We search 8 crystals that contain aluminium for one with a minimum direct gap of 2.39 eV, within 0.04 eV. Each candidate is calculated in turn with WC in ABINIT 10.8.3.

From earlier calculations, the candidates have the following formation energies.

<table>
<tr><th>candidate</th><th>formation energy (eV/atom)</th></tr>
<tr><td>LiHfAlPd (F-43m)</td><td>-0.6176</td></tr>
<tr><td>LiZrAlPd (F-43m)</td><td>-0.6503</td></tr>
<tr><td>LiTiAlPd (F-43m)</td><td>-0.5940</td></tr>
<tr><td>AlInP2 (P3m1)</td><td>-0.3725</td></tr>
<tr><td>AlBiO3 (cubic perovskite)</td><td>-2.1080</td></tr>
<tr><td>LiAlTe2 (P3m1)</td><td>-0.5926</td></tr>
<tr><td>AlBiO3 (P4mm)</td><td>-2.1464</td></tr>
<tr><td>AlGa2As2P (P3m1)</td><td>-0.4012</td></tr>
</table>

Earlier results for crystals that contain aluminium show that those with a higher formation energy mostly have a smaller minimum direct gap. This guides the choice of candidates.

Our first choice is AlBiO3 (cubic perovskite), with a result of 1.93 eV. Since the value is too low, we move to AlBiO3 (P4mm), which has a lower formation energy (-2.1464 eV/atom). The result is 2.40 eV. The search ends here, since this crystal is the one sought.